Which of 11 crystals that contain zinc has a maximum zone-centre phonon frequency without LO shift of 738.0 cm⁻¹, within 20.0 cm⁻¹? Candidates are calculated one after another with PBE in the unnamed code.

Below, the volume per atom of each candidate is given as found in earlier calculations.

\begin{tabular}{lr}
\hline
candidate & volume per atom (Å³) \\
\hline
Zn3Te2Se (P3m1) & 27.498 \\
Zn4GaNi5 (P4/m) & 12.161 \\
Zn2SeS (P-4m2) & 21.809 \\
Zn2Al5 (C2/m) & 16.206 \\
ZnNiCu2 (P4/mmm) & 12.018 \\
TaZnB4 (Pmmm) & 9.145 \\
Zn4Hg4SeS7 (P3m1) & 23.836 \\
ZnSn5Se6 (R3) & 33.015 \\
ZnPd3O4 (Pm-3n) & 11.866 \\
ZnCdP4 (F222) & 20.865 \\
ZnSe (zinc blende) & 23.552 \\
\hline
\end{tabular}

Within crystals that contain zinc, earlier results link a larger volume per atom to a lower maximum zone-centre phonon frequency without LO shift in most cases, which guides the choice of candidates.

A first calculation, for ZnNiCu2, yields 244.1 cm⁻¹.

With the result too low, TaZnB4 is chosen for its smaller volume per atom of 9.145 Å³. It returns 880.7 cm⁻¹.

Linear estimate: a volume per atom near 9.789 Å³. The closest remaining candidate is ZnPd3O4, at 11.866 Å³, with a result of 583.0 cm⁻¹.

Results so far, together with the search rule, put the volume per atom of the sought crystal between 9.145 Å³ and 11.866 Å³. Among the untried candidates, none lies in this range, so the search stops here after three runs. The closest value, 880.7 cm⁻¹, was that of TaZnB4.